This search uses PBEsol0 in VASP to find out at which share of As replaced by P the band gap of Al4SbAs3 (Pmm2) comes to 2.205 eV, within 0.020 eV. For the record, PBE was used to relax the crystal structures before these values were calculated. Runs can be done only at 0, 33.3, 66.7 and 100 %, and at no other settings.

The search opens with a run at 66.7 %. The result is 1.922 eV. That is below the target, and a single run does not show which way to move, so a second run is made at 33.3 %. It gives 2.086 eV. The last two runs, joined by a straight line, suggest about 9 %. At 0 %, the nearest setting on offer, the result is 2.195 eV. This is close enough to 2.205 eV, and the search ends.